The share of Pt replaced by Pd at which the lattice parameter c of TiPt3Si3Ge (Pm) reaches 6.188 Å, within 0.007 Å, is sought here by calculations with PBEsol in VASP. The settings considered here are restricted to 0, 33.3, 66.7 and 100 %.

At 66.7 %, a value of 6.462 Å is obtained. As the value lies above the target and one run alone does not indicate the trend, 33.3 % is tried next, giving 6.188 Å. The target is thus reached within the tolerance, and the search was completed after two runs.